The target was a density of 9.45 g/cm³ for HfTiCN (P4/mmm), with a tolerance of 0.03 g/cm³, and the setting to find was the biaxial strain in the (001) plane. All runs used PBEsol in Quantum ESPRESSO. Runs were possible at -2, -1, 0, +1 and +2 % and at no other settings.

Starting at -1 %, I got 9.89 g/cm³.

The result so far was too high, and stretching a crystal usually lowers its density. That pointed to 0 % as the next setting, which gave 9.73 g/cm³.

The last two runs, joined by a straight line, pointed to about +1.8 %. The closest setting I could use was +2 %, and it gave 9.43 g/cm³.

That was within the tolerance of the target, so the search stopped there.